For ZnHgSeS (Pmm2), the question is which biaxial strain in the (001) plane gives a volume per atom of 24.144 Å³, with a tolerance of 0.050 Å³. The runs use SCAN in VASP. Calculations are available only at -3, -1.5, 0, +1.5 and +3 %.

The search begins at 0 %, which gives 23.929 Å³. So far the value is too low. It is known that stretching a crystal usually gives it more volume, and this points to +1.5 % as the next setting. The calculation there gives 24.173 Å³. That is close enough to the target of 24.144 Å³, and the search stops here.